The aim is to find the pressure at which the volume per atom of AlCo (CsCl type) reaches 11.14 Å³, within 0.02 Å³. This is determined with MS2 calculations in GPAW 26.7.0. Runs are available at 0, 3, 6 and 9 GPa and at no intermediate or further settings.

A first run at 6 GPa results in 10.99 Å³. The result so far is too low. Since pressure lowers the volume per atom, the next run used 0 GPa, which gave 11.31 Å³.

Drawing a straight line through the last two points puts the target near 3.2 GPa. The run at 3 GPa, the nearest available setting, gives 11.14 Å³. This meets the target within the tolerance. The search stops here, with three runs made in total.

The table below lists all runs described above in the order in which they were carried out.

| pressure (GPa) | volume per atom (Å³) |
|---|---|
| 6 | 10.99 |
| 0 | 11.31 |
| 3 | 11.14 |